Goal: find the isotropic strain at which ZnS (zinc blende) has a volume per atom of 17.9 Å³ (±0.1 Å³). All runs used PBEsol in the unnamed plane-wave code. Runs are only available at -3, -2.5, -2, -1.5, -1, -0.5, 0, +0.5, +1, +1.5, +2, +2.5 and +3 %.

A first run at +1.5 % gives 20.1 Å³. Since a stretched lattice has more volume per atom and the value so far is too high, +0.5 % is the next setting to try. It gives 19.5 Å³.

A straight line through the last two runs reaches the target at about -2.17 %. The nearest available setting is -2 %, which gives 18.1 Å³. Drawing a straight line through the last two results gives about -2.36 %. At -2.5 %, the closest setting, the result is 17.8 Å³. That meets the target of 17.9 Å³ within the tolerance, so no further runs are needed.

For reference, here are all the runs in the order they were made.

```
strain (%)	volume per atom (Å³)
1.5	20.1
0.5	19.5
-2	18.1
-2.5	17.8
```